Finding the biaxial strain in the (0001) plane at which Al2O3 (R-3c) reaches a target volume per atom

For Al2O3 (R-3c), the aim is to find the biaxial strain in the (0001) plane at which the volume per atom comes to 8.58 Å³, within 0.01 Å³, using PET-OMAD-S calculations in UPET 0.3.1. Within this work, runs are possible at -1, -0.5, 0, +0.5 and +1 % and at no other settings.

The first run, at -0.5 %, gives 8.51 Å³. It is known that stretching a crystal usually gives it more volume. With the present value too low, the next run therefore uses +0.5 %, which yields 8.64 Å³. Drawing a straight line through the last two results puts the target at about +0.04 %, so the next run is at 0 %, the nearest setting available. It gives 8.57 Å³. With this value inside the tolerance, the search is complete after three runs.